This section determines which strain along [0001] under uniaxial stress brings the volume per atom of TaVN2 (P3m1) to 11.195 Å³ within 0.010 Å³, using r2SCAN in VASP 6.6.1. Calculations are available only at -3, -2, -1 and 0 %.

The search starts at 0 %, where the result is 11.388 Å³. It is known that stretching a crystal usually gives it more volume. Given a result that is too high, the search continued with -2 %, which gave 11.262 Å³.

From a linear estimate through the last two points, the target lies at about -3.1 %. The next run therefore uses -3 % and gives 11.195 Å³. With this result inside the tolerance, the search is complete.

Every run mentioned above appears in the following table, ordered as the runs were carried out.

\begin{tabular}{lr}
\hline
strain (\%) & volume per atom (Å³) \\
\hline
0 & 11.388 \\
-2 & 11.262 \\
-3 & 11.195 \\
\hline
\end{tabular}